For 14 crystals that contain tin, the band gap is calculated successively with HSE06@PBE in GPAW 26.7.0 until one is found with a value of 0.934 eV, within 0.100 eV. The atomic positions and cell shapes were taken from earlier relaxations carried out with PBE+D3(BJ).

Each candidate's mean atomic mass has been determined previously and is shown below.

```
candidate,structure,mean atomic mass (u)
ZrSnSe3S,Cm,79.82
Sn5Se9S,P3m1,89.09
CaSnF4,P4/nmm,39.13
ZnCd2SnO4,Amm2,59.11
CdSnS2,R3m,73.81
Mg2SnBr6,C2/m,71.86
MgSnO3,P4mm,38.20
HgSnSe2,Cm,119.31
SnPb3O4,Pm,100.54
Ca2CdSnCl8,P4mm,49.57
Sn4SeS7,Cm,64.85
Sn3SeS5,Cm,66.16
SnSe2,P6_3mc,92.22
SnPbCl6,P312,67.33
```

For crystals that contain tin, the band gap has been found in most cases to decrease as the mean atomic mass increases, which informs the selection of the next candidate.

The first calculation concerns Sn4SeS7 and yields a band gap of 1.774 eV. As the result is too high, ZrSnSe3S is chosen next, its mean atomic mass of 79.82 u being higher. It produces 1.073 eV. A linear estimate based on the last two calculations gives a mean atomic mass of approximately 82.79 u. The search continues with Sn5Se9S, whose mean atomic mass of 89.09 u is the nearest available, and obtains 0.984 eV. The result matches the target of 0.934 eV, so this crystal is the one sought, found after three runs.